Which of these 9 crystals that contain gallium has a maximum zone-centre phonon frequency without LO shift of 695 cm⁻¹, within 10 cm⁻¹? We calculate the maximum zone-centre phonon frequency without LO shift with MACE-MPA-0 in MACE, one candidate at a time. From earlier calculations we already know the mean nearest-neighbour distance of every candidate. These values are collected in the following table.

| candidate | mean nearest-neighbour distance (Å) |
|---|---|
| ScAl2GaN4 (P-42m) | 1.9498 |
| Ga3AlAs4 (P3m1) | 2.4830 |
| GaB2AsN4 (Pm) | 1.6789 |
| Ga2AsN (P3m1) | 2.1180 |
| Sc2GaInS6 (P-6m2) | 2.5099 |
| Ga2SeO2 (I4/mmm) | 2.2144 |
| YScGa2N4 (R3m) | 2.2097 |
| Lu2AlGaS5O (Cm) | 2.3056 |
| GaB2PN2 (I-4m2) | 1.7650 |

We can use what is known about crystals that contain gallium. In earlier results, those with a larger mean nearest-neighbour distance mostly had a lower maximum zone-centre phonon frequency without LO shift, and we choose the next candidate accordingly. We start with Ga2SeO2. Its maximum zone-centre phonon frequency without LO shift is 651 cm⁻¹. The result is below the target, so the next candidate should have a smaller mean nearest-neighbour distance. We take Ga2AsN, whose mean nearest-neighbour distance is 2.1180 Å, and get 391 cm⁻¹. With Ga2AsN, the result moved away from the target although the mean nearest-neighbour distance pointed the other way. We take this into account and go on. To bring the result up, we pick a crystal with a smaller mean nearest-neighbour distance, namely GaB2AsN4 at 1.6789 Å. The calculation gives 856 cm⁻¹. From the last two results, a straight line suggests a mean nearest-neighbour distance of roughly 1.8309 Å. Among the candidates still open, GaB2PN2 is closest with 1.7650 Å. It gives 701 cm⁻¹. That is within the tolerance, so this crystal is the one we wanted.